This section describes a search for the pressure that brings the density of SiCO4 (Cmmm) to 4.30 g/cm³, with a tolerance of 0.03 g/cm³. All runs use r2SCAN+rVV10 in the unnamed plane-wave code. Calculations can be performed only at 0, 5, 10, 15 and 20 GPa.

The first run is made at 0 GPa and gives 3.87 g/cm³.
So far the result is too low. It is known that pressure raises the density. The search is therefore moved to 10 GPa, and 4.20 g/cm³ is obtained.
From a linear estimate based on the last two results, the target is expected near 13.0 GPa. The closest setting that can be used is 15 GPa, where 4.30 g/cm³ is obtained.
This is within the tolerance around the target of 4.30 g/cm³, and the search is ended after three runs.